This search asks which pressure gives TaVN2 (P4/mmm) a Fermi velocity of 4.86 ×10⁵ m/s, with a tolerance of 0.02 ×10⁵ m/s. The answer comes from a series of calculations with PBE in SIESTA. Only 0, 2.5, 5 and 10 GPa are available as settings for the runs, and any answer must be chosen from among them.

A first run at 0 GPa gives us 4.74 ×10⁵ m/s. Since the first run sat at the edge of the available settings and its value was too low, all remaining candidates lie on one side. Of these, 2.5 GPa comes next, and it gives 4.78 ×10⁵ m/s. We moved the right way, but the target has not been reached yet. The next run, further on at 10 GPa, gives 4.91 ×10⁵ m/s. A straight line through the last two runs reaches the target at about 7.1 GPa. The nearest setting available is 5 GPa, and it gives 4.83 ×10⁵ m/s. The target 4.86 ×10⁵ m/s lies between the results for 5 GPa and 10 GPa, which are neighbouring settings, yet neither result falls within the tolerance. The closer of the two is 5 GPa, with 4.83 ×10⁵ m/s. A straight line between the two results would reach the target at about 6.9 GPa.